Locating the share of Ga replaced by Cd at which GaSb (zinc blende) reaches a target lattice parameter a

This section describes a search: at which share of Ga replaced by Cd does the lattice parameter a of GaSb (zinc blende) come to 6.1446 Å, within 0.0040 Å? The calculations were done with PBEsol, using VASP 6.6.1. Only the settings 0, 6.25, 12.5 and 25 % can be computed, and the search is restricted to these values.

Our starting point is 6.25 %, which gives 6.1213 Å. The result lies below the target, but a single run says nothing about the direction. A second run at 0 % gives 6.1121 Å. From the last two runs, a linear estimate gives about 22.1 %. At 25 %, the nearest available setting, the result is 6.1838 Å. The last two points, joined by a straight line, suggest about 11.3 %. We take the nearest available setting, 12.5 %, which gives 6.1468 Å. This meets the target of 6.1446 Å within the tolerance, so no further runs are needed.